At which biaxial strain in the (110) plane does the mean nearest-neighbour distance of LaAs (rock salt) come to 3.060 Å, within 0.002 Å? Calculations with PET-MAD-S 1.6 in UPET 0.3.1 give the answer. Results can be looked up for the settings -1.5, -1, -0.5 and 0 %, but not for any intermediate setting.

We start at 0 %, which gives 3.077 Å.

We know that stretching a crystal usually moves its atoms apart. With the value too high, the next run uses -0.5 % and gives 3.061 Å. This is within the tolerance, so the search stops here.